To find which of 10 films with (11-20) faces that contain tin reaches a surface energy of 1.025 J/m² within 0.040 J/m², we ran PBEsol calculations in VASP, one candidate at a time. The table below lists the mean nearest-neighbour distance of each candidate, taken from earlier calculations.

```
candidate          crystal structure   film  mean nearest-neighbour distance (Å)
AuSn(11-20)                NiAs type  4.3 Å                               2.7317
NiAuPdSn(11-20)                 P3m1  8.0 Å                               2.5022
Hf2NiPtSn2(11-20)                R3m  8.7 Å                               2.5774
CdSnBiSb(11-20)                  R3m  4.7 Å                               2.7741
CoCuSn2(11-20)                 P-3m1  4.0 Å                               2.4918
CoAg2Sn2(11-20)                P-6m2  6.6 Å                               2.6246
SnGeSiC(11-20)                  P3m1  3.7 Å                               1.9924
SiSnC(11-20)                    P3m1  5.5 Å                               1.9851
SnPbSe2(11-20)                  R-3m  4.3 Å                               2.7578
ZnNiSn2(11-20)                 P-3m1  6.2 Å                               2.5316
```

For films with (11-20) faces that contain tin, earlier results indicated that the surface energy is mostly lower where the mean nearest-neighbour distance is larger. The choice was guided by this.

1. We started with AuSn(11-20), which gave 0.674 J/m².
2. Since the result was too low, we chose ZnNiSn2(11-20), with a smaller mean nearest-neighbour distance (2.5316 Å). Its result was 1.040 J/m².

It was within the tolerance, so this crystal was the one sought and the search stopped.